The task is to find, among 12 films that contain arsenic, one with an electron affinity of 2.25 eV, give or take 0.08 eV. Candidates are calculated one by one with r2SCAN in VASP 6.6.1.

For each candidate, the band gap has already been calculated. Those values are as follows.

| candidate | crystal structure | film | band gap (eV) |
|---|---|---|---|
| GaIn2AsP2(010) | Cc | 6.2 Å | 0.79 |
| GaIn4Sb3As2(010) | Cm | 8.9 Å | 1.12 |
| Al3GaBiAs3(11-20) | R3m | 4.1 Å | 1.94 |
| Ga2In3As3P2(11-20) | R3m | 8.2 Å | 1.47 |
| Al2SbAs(11-20) | P3m1 | 10.4 Å | 1.39 |
| In2AgAsSe2(100) | I-4m2 | 4.3 Å | 0.55 |
| Al5AsP4(100) | Imm2 | 5.8 Å | 0.66 |
| AlInAsP(100) | Pmn2_1 | 10.2 Å | 1.43 |
| BeSiAs2(110) | I-42d | 3.8 Å | 1.52 |
| Sr3As4(010) | Fdd2 | 13.3 Å | 0.87 |
| YAsO4(110) | I4_1/amd | 5.0 Å | 4.28 |
| KNa2AsO4(100) | I-42m | 5.7 Å | 4.00 |

For films that contain arsenic, past results indicate that the band gap and the electron affinity tend to move in opposite directions. A larger band gap therefore points to a smaller electron affinity, which informs the next choice.

We start with Al2SbAs(11-20), which gives 3.85 eV. That is too high, so the next candidate should have a larger band gap: KNa2AsO4(100), with 4.00 eV. It gives 2.20 eV. This is the crystal being sought, so the search ends here.